### Searching crystals that contain hafnium for a set effective hole mass

Among 10 crystals that contain hafnium, the aim was an effective hole mass of 1.9 mₑ to within 0.1 mₑ. Each candidate was calculated in turn with PBE in CP2K. The structures had been relaxed beforehand with r2SCAN.

Earlier calculations had given the minimum direct gap for every candidate, as listed below.

```
candidate,structure,minimum direct gap (eV)
Hf3TiO8,Pm-3m,1.6
Sc2HfGeO7,Cm,4.5
HfO2,P2_1/c,4.2
Hf2TaAlO8,I-4,3.8
HfSiC2,P6_3mc,1.2
HfSi2GeO8,Pmmm,1.8
Sr3HfTi2O9,P4/mmm,2.2
Hf2SnPbO6,Amm2,2.5
NaLaHf2O6,I-42m,4.1
Hf3SnO8,Pm-3m,0.5
```

The choice was guided by earlier results for crystals that contain hafnium: a larger minimum direct gap mostly went with a larger effective hole mass.

1. First, Sr3HfTi2O9 was calculated and gave 1.2 mₑ.
2. Too low: the next choice was Hf2TaAlO8, whose minimum direct gap was larger at 3.8 eV. The result was 2.0 mₑ.

The target of 1.9 mₑ was met by Hf2TaAlO8, which gave 2.0 mₑ.